## The lattice parameter a of TiNbGe4 (F222) as we varied the pressure

We wanted to find the pressure at which TiNbGe4 (F222) had a lattice parameter a of 4.953 Å, give or take 0.010 Å. For that we ran PET-OMAD-S in UPET 0.3.1. Only the settings 0, 5, 10 and 20 GPa are admissible for the calculations.

We opened with a run at 0 GPa. It returned 4.989 Å. Since pressure usually shortens the lattice parameters, and our value was too high, we went to 10 GPa next. It came out at 4.870 Å. Going by a straight line through the two latest results, the target sat at roughly 3.0 GPa. The closest setting on offer was 5 GPa, which came out at 4.924 Å. The target, 4.953 Å, fell between the results for 0 GPa and 5 GPa, two settings right next to each other. Neither result was close enough, so the search stopped there. The best we had was 5 GPa, at 4.924 Å. Interpolating linearly, we estimated that the target lay at about 2.8 GPa.